Which of 12 crystals of space group P3m1 that contain nitrogen has a mean nearest-neighbour distance of 1.7989 Å, within 0.0200 Å? The mean nearest-neighbour distance is calculated with PBE in VASP 6.6.1, one candidate at a time.

The candidates and their known mean atomic mass:

```
candidate  mean atomic mass (u)
AlB5N6                     13.8
GaInB2N4                   32.8
MnGeN2                     38.9
Al2AsN                     35.7
Al2In3BN6                  41.1
In2AsN                     79.6
Ga3InAsN3                  55.1
Al3In5N8                   47.9
MgSiN2                     20.1
YAlBN3                     28.1
CrFeCN                     33.5
Ga2AsN                     57.1
```

Earlier results for crystals of space group P3m1 that contain nitrogen show that those with a higher mean atomic mass mostly have a larger mean nearest-neighbour distance. This guides the choice of candidates.

The calculation for AlB5N6, the first candidate, yields 1.5821 Å. Below the target. Next is CrFeCN, whose mean atomic mass is higher at 33.5 u, with a result of 1.9063 Å. The linear estimate is a mean atomic mass of about 27.0 u. Of the remaining candidates, YAlBN3 comes closest with 28.1 u, and it gives 1.7971 Å. This is the crystal that was looked for. Total: three runs.